# Which strain along [111] under uniaxial stress gives MgSe (rock salt) the desired density

For MgSe (rock salt), we search for the strain along [111] under uniaxial stress that gives a density of 4.373 g/cm³ within 0.005 g/cm³. The runs use OFR2 in VASP 6.6.1. Calculations are available only at -4.5, -3, -1.5 and 0 %.

Run one uses 0 % and gives 4.305 g/cm³.

So far the value is too low. The next setting is -3 %, chosen because stretching a crystal usually lowers its density. It gives 4.374 g/cm³. The target is reached within the tolerance. In total, two runs were made.